## On the biaxial strain in the (10-10) plane at which Ag6MoSiO8 (R3) attains a set mean nearest-neighbour distance

The biaxial strain in the (10-10) plane is to be found at which Ag6MoSiO8 (R3) has a mean nearest-neighbour distance of 1.8959 Å, within 0.0004 Å. Calculations are done with PET-OMat-S in UPET. Runs are restricted to the settings 0, +0.75, +1.5 and +2.25 %.

First, 0 % is tried, giving 1.8932 Å.

The value so far is too low. Since stretching a crystal usually moves its atoms apart, +0.75 % was run next. It gave 1.8958 Å. The target of 1.8959 Å is met within the tolerance. The search is complete after two runs.